**A target surface energy among films with (001) faces**

For 8 films with (001) faces, the surface energy is calculated with rigid-ion Morse in LAMMPS 22 Jul 2025, candidate by candidate, until one reaches 1.635 J/m² within 0.070 J/m².

The table below collects the mean nearest-neighbour distance of all candidates, as obtained in earlier calculations.

| candidate | crystal structure | film | mean nearest-neighbour distance (Å) |
|---|---|---|---|
| LiFeO2(001) | I4_1/amd | 4.1 Å | 2.0028 |
| MgZr2O5(001) | Cmcm | 10.4 Å | 2.0135 |
| ScAlO3(001) | C2/m | 19.2 Å | 1.8853 |
| SrO(001) | rock salt | 15.4 Å | 2.5726 |
| NiO(001) | rock salt | 12.6 Å | 2.0903 |
| BaO(001) | rock salt | 13.7 Å | 2.7505 |
| SnO2(001) | Pa-3 | 7.8 Å | 1.9921 |
| MgSiO3(001) | C2/m | 11.0 Å | 1.6749 |

In films with (001) faces, the surface energy is mostly lower when the mean nearest-neighbour distance is larger, as earlier results show. The search uses this trend to pick candidates.

The first candidate is SrO(001), with a surface energy of 0.590 J/m². With the value too low, NiO(001) follows, with a smaller mean nearest-neighbour distance of 2.0903 Å. It yields 1.110 J/m². The result lies below the target. Next is ScAlO3(001), whose mean nearest-neighbour distance of 1.8853 Å is smaller, and the calculation gives 1.343 J/m². The result is too low, so the next candidate has a smaller mean nearest-neighbour distance: MgSiO3(001), with 1.6749 Å. It gives 1.597 J/m². This crystal is the one that was looked for, and the search ends after four runs.